Which of the 14 films that contain mercury has a band gap of 2.3 eV, give or take 0.1 eV? I checked one candidate at a time with r2SCAN calculations in VASP.

For each candidate, the mean nearest-neighbour distance is known from previous calculations:

| candidate | crystal structure | film | mean nearest-neighbour distance (Å) |
|---|---|---|---|
| Cd2HgS3(11-20) | P3m1 | 4.1 Å | 2.465 |
| MgBeHgS3(11-20) | P3m1 | 3.9 Å | 2.202 |
| ZnHg4Te5(11-20) | R3m | 6.8 Å | 2.740 |
| Cu2HgI4(101) | I-42m | 16.2 Å | 2.601 |
| HgSe(110) | zinc blende | 4.3 Å | 2.591 |
| LaHg2(11-20) | P6/mmm | 12.5 Å | 3.071 |
| LiHg(110) | CsCl type | 11.5 Å | 2.834 |
| ZnCdHgTe3(11-20) | P3m1 | 6.7 Å | 2.705 |
| ZnHgSe2(11-20) | P3m1 | 6.2 Å | 2.462 |
| ZnHgSeS(11-20) | P3m1 | 6.1 Å | 2.362 |
| ZnBeHgTe3(010) | Cm | 8.5 Å | 2.513 |
| HgS(10-10) | wurtzite | 14.4 Å | 2.517 |
| YHg(110) | CsCl type | 15.6 Å | 3.182 |
| Zn2HgTe3(11-20) | P3m1 | 4.4 Å | 2.607 |

Among films that contain mercury, a larger mean nearest-neighbour distance has mostly gone with a smaller band gap in earlier results. That steered which candidate I picked next. The first candidate was ZnHgSe2(11-20), and its band gap came out as 1.8 eV. With the result too low, ZnHgSeS(11-20) came next because of its smaller mean nearest-neighbour distance (2.362 Å). It gave 2.0 eV. Drawing a straight line through the last two points suggests a mean nearest-neighbour distance of roughly 2.212 Å. The closest remaining candidate is MgBeHgS3(11-20), at 2.202 Å, which gave 2.9 eV. The search has come to an end without a match. Going by the results so far and the rule that guided the search, the crystal we want should have a mean nearest-neighbour distance between 2.202 Å and 2.362 Å, but none of the untried candidates falls in that range. The closest I got was ZnHgSeS(11-20), at 2.0 eV.